**Search over strain along [0001] under uniaxial stress for a target mean nearest-neighbour distance in HfTaNbC3 (P3m1)**

Calculations with PBE in GPAW 26.7.0 were used to determine at which strain along [0001] under uniaxial stress the mean nearest-neighbour distance of HfTaNbC3 (P3m1) comes to 2.2471 Å, within 0.0005 Å. Runs are available at -3, -2, -1 and 0 % and at no other settings, which means the setting in question can only be one of these.

The search begins at 0 %, where the result is 2.2537 Å. It is known that stretching a crystal usually moves its atoms apart. With the current value too high, this pointed the search toward -1 %, and the run there gave 2.2502 Å. Drawing a straight line through the two most recent points puts the target at roughly -1.9 %, and the run at -2 %, the nearest available setting, yields 2.2470 Å. Since the value is within the tolerance, the search ends at this run, having used three runs in total.